Sn (diamond): pressure required for a target volume per atom

Calculations with PBEsol in the unnamed code serve to find the pressure at which the volume per atom of Sn (diamond) equals 34.6 Å³ within 0.1 Å³. Runs could be performed at 0, 0.5, 1, 1.5 and 2 GPa and at no other settings.

The search starts at 2 GPa, which gives 33.5 Å³. The value so far is too low. Since pressure lowers the volume per atom, the next setting is 1 GPa, which gives 34.2 Å³. A straight line through the last two runs reaches the target at about 0.43 GPa. The nearest available setting, 0.5 GPa, gives 34.6 Å³. The result meets the target of 34.6 Å³ within the tolerance, so the search stops here.